Matching a target density among crystals of four elements

Among 12 crystals of four elements, which one comes to a density of 6.07 g/cm³, within 0.20 g/cm³? To find out, r2SCAN calculations are run in VASP, one crystal at a time. The table below gives the known mean atomic mass of each candidate.

```
candidate           mean atomic mass (u)
Co2Ni2IrSi10 (R3m)                    47
Ti5Nb2NiSi8 (Pm)                      44
Y6ScAlN8 (P2/m)                       45
Al2B3P2N3 (Cm)                        19
Y3GaCu4O8 (C2/m)                      45
SiGePbO6 (P2)                         45
SnPb2Te2S (P-3m1)                    137
Ba2VSbN4 (P4mm)                       63
Hg3Pb5Se4S4 (R3m)                    130
Ni2Pd4GeSn2 (Pm)                      95
Co3PdSi3Ge (R3)                       55
HfTiCN (I-4m2)                        63
```

Earlier results for crystals of four elements show that those with a higher mean atomic mass mostly have a higher density. This guides the choice of the next candidate.

Candidate 1 is Y3GaCu4O8. The calculation gives 5.23 g/cm³. The result is too low. We move to a crystal with a higher mean atomic mass, HfTiCN (63 u), which gives 9.50 g/cm³. A linear estimate through the last two points gives a mean atomic mass of about 49 u. The remaining crystal closest to that is Co2Ni2IrSi10, at 47 u. It comes out at 5.95 g/cm³. So this crystal meets the target 6.07 g/cm³, and no further candidates need to be checked.